# What biaxial strain in the (001) plane gives In2AsP (P-4m2) the density we are after

The question was at which biaxial strain in the (001) plane the density of In2AsP (P-4m2) reaches 5.24 g/cm³, to within 0.01 g/cm³. I've tried to answer it with LDA calculations in CP2K. We can run at 0, +0.75, +1.5 and +2.25 %, but not at anything in between or beyond those.

I started at 0 %, which gave 5.31 g/cm³. Because stretching a crystal usually lowers its density, a value that is too high tells you which side of the range to search. I therefore went to +0.75 % and got 5.28 g/cm³. Drawing a straight line through the last two results gives about +1.75 % for the target. The closest setting I could use was +1.5 %, and there the result was 5.24 g/cm³. That falls within the tolerance, so no further runs were needed.